**Selecting one of the crystals of the WC type by its Fermi velocity**

Among 12 crystals of the WC type, I looked for one with a Fermi velocity of 2.526 ×10⁵ m/s (within 0.300 ×10⁵ m/s), calculating candidates one by one with LDA in FLEUR MaX-R8.1. These values refer to structures relaxed beforehand with PBE. The candidates and their known mean atomic masses are as follows.

```
candidate  mean atomic mass (u)
AlAg                         67
MoN                          55
InNi                         87
LuHf                        177
HfGa                        124
AgRu                        104
GaN                          42
GaP                          50
NiAg                         83
NiCu                         61
CoAg                         83
CoRh                         81
```

The choice of the next candidate is guided by earlier results for crystals of the WC type, in which a higher mean atomic mass mostly coincided with a lower Fermi velocity.

1. The first candidate is NiCu, with a calculated Fermi velocity of 3.299 ×10⁵ m/s.
2. That is too high, so the next candidate should have a higher mean atomic mass: CoRh, at 81 u. It gave 3.053 ×10⁵ m/s.
3. A linear estimate from the last two points places the target near a mean atomic mass of 124 u. The closest remaining candidate is HfGa, at 124 u, which yielded 3.883 ×10⁵ m/s.
4. Contrary to the expected trend, HfGa took the result further from the target. The mean atomic mass alone does not decide the outcome. Since the result is above the target, I chose a crystal with a higher mean atomic mass, namely LuHf (177 u), which gave 2.719 ×10⁵ m/s.

This crystal is accordingly the one that was being looked for, and no further candidates need to be examined.